Our target is a density of 4.853 g/cm³ for SiGe2Sn (I-42d), with a tolerance of 0.007 g/cm³. The setting we vary is the biaxial strain in the (001) plane, and each run uses GFN1-xTB in tblite 0.8.0. The workflow can run calculations only at -3, -2, -1 and 0 %.

The first run, at 0 %, gives 4.812 g/cm³.
The next run uses -2 %. It was chosen because the value so far is too low and because stretching a crystal usually lowers its density. The result is 4.903 g/cm³.
Fitting a straight line to the last two runs places the target at about -0.9 %. We take -1 %, the nearest available setting, which yields 4.856 g/cm³.
Since this is close enough to 4.853 g/cm³, within the tolerance, no further runs are needed. The search took three runs in total.